**A numerical search through crystals of space group P4_2/mnm for a wanted formation energy**

The question is which of 8 crystals of space group P4_2/mnm has a formation energy of -0.77 eV/atom, within 0.10 eV/atom. I calculate the formation energy for one candidate at a time with HSE06 in VASP. For each candidate the mean nearest-neighbour distance is available from earlier calculations and is listed here.

<table>
<tr><th>candidate</th><th>mean nearest-neighbour distance (Å)</th></tr>
<tr><td>BeS</td><td>2.08</td></tr>
<tr><td>CdS</td><td>2.52</td></tr>
<tr><td>BeO</td><td>1.61</td></tr>
<tr><td>ZnS</td><td>2.32</td></tr>
<tr><td>In3Ru</td><td>2.66</td></tr>
<tr><td>In3Os</td><td>2.67</td></tr>
<tr><td>Ta2ZnO6</td><td>1.99</td></tr>
<tr><td>MgS</td><td>2.43</td></tr>
</table>

Earlier results for crystals of space group P4_2/mnm show that those with a larger mean nearest-neighbour distance mostly have a higher formation energy. I use this to guide the choice of the next candidate.

1. For the first candidate, BeO, the result is -2.89 eV/atom.
2. Since the result falls short of the target, I choose MgS, with a larger mean nearest-neighbour distance of 2.43 Å. It yields -1.53 eV/atom.
3. Too low. The next candidate has a larger mean nearest-neighbour distance: In3Ru (2.66 Å). The result is -0.29 eV/atom.
4. The linear estimate points to a mean nearest-neighbour distance of about 2.57 Å. I take CdS, whose mean nearest-neighbour distance of 2.52 Å is nearest among the remaining ones, and get -0.71 eV/atom.

The result is close enough to -0.77 eV/atom, so this crystal is my answer.